**Target volume per atom of Hf3N2 (R-3m): search over the biaxial strain in the (0001) plane**

The volume per atom of Hf3N2 (R-3m) is to be brought to 13.489 Å³, within 0.040 Å³, by choosing the biaxial strain in the (0001) plane. Calculations use r2SCAN in the unnamed code. Only the settings -2, -1, 0, +1 and +2 % are available for calculation.

Run 1 is at 0 % and gives 13.859 Å³. The search has so far given a value that is too high. We used the fact that stretching a crystal usually gives it more volume to choose the next setting. That setting is -2 %. The result is 13.465 Å³. With 13.465 Å³, the run at -2 % meets the target of 13.489 Å³. The search used two runs.